Searching crystals that contain lithium for a target minimum direct gap

8 crystals that contain lithium are candidates. Target minimum direct gap: 7.4 eV, within 0.3 eV. Each is calculated in turn with SCAN+rVV10 in VASP. The volume per atom of each candidate is known from earlier calculations.

```
candidate       structure  volume per atom (Å³)
LiInO2           I4_1/amd                 10.72
LiZnAs       half-Heusler                 16.87
Li2HfF6             P-31m                 10.46
LiAlO2           I4_1/amd                  7.67
LiScO2           I4_1/amd                 10.03
LiIn3Sb2Te2         P-4m2                 33.45
Li2MgSiSe3S            Cm                 22.09
Li2CuPS4              I-4                 18.20
```

The choice is guided by earlier results for crystals that contain lithium: where the volume per atom is larger, the minimum direct gap is mostly smaller.

1. The first candidate, Li2MgSiSe3S, gives 3.0 eV.
2. The value lies below the target, and a candidate with a smaller volume per atom is taken: LiScO2 (10.03 Å³), which gives 4.5 eV.
3. That is too low, so the next candidate has a smaller volume per atom: LiAlO2, with 7.67 Å³. It gives 7.5 eV.

This is the crystal sought, found after three runs.